# Adjustment of strain along [110] under uniaxial stress to reach a prescribed volume per atom for WMoPb2O8 (I-4)

For WMoPb2O8 (I-4), the strain along [110] under uniaxial stress giving a volume per atom of 14.66 Å³ within 0.01 Å³ is located with PBEsol calculations in VASP. Calculations can be carried out only at -3, -2, -1 and 0 %.

The first run, at -1 %, gives 14.71 Å³. It is known that stretching a crystal usually gives it more volume. With the current value too high, -2 % was therefore chosen next, and 14.66 Å³ was obtained. The target of 14.66 Å³ is thus met within the tolerance, and the search is concluded after two runs.